This entry tracks a search for the strain along [001] under uniaxial stress that brings the density of BaTe (rock salt) to 5.062 g/cm³, within 0.004 g/cm³, using PET-MAD-S 1.6 calculations in UPET. Calculations are available only at the following settings: -0.75, 0, +0.75 and +1.5 %.

At 0 %, the starting point, the result is 5.035 g/cm³. The value so far is too low. Since stretching a crystal usually lowers its density, the next setting to try is −0.75 %, which gives 5.064 g/cm³. That meets the target within the tolerance, which ends the search after two runs.